PBEsol calculations in VASP 6.6.1 locate the strain along [001] under uniaxial stress that gives La4LuSc3O12 (P-1) a density of 6.568 g/cm³, within 0.005 g/cm³. We can run calculations only at -1, 0, +1 and +2 %.

We start at 0 % and obtain 6.532 g/cm³.

The current result is too low, and stretching a crystal usually lowers its density. The search therefore tries -1 % next and obtains 6.571 g/cm³. That result meets the tolerance, and the search ends after two runs.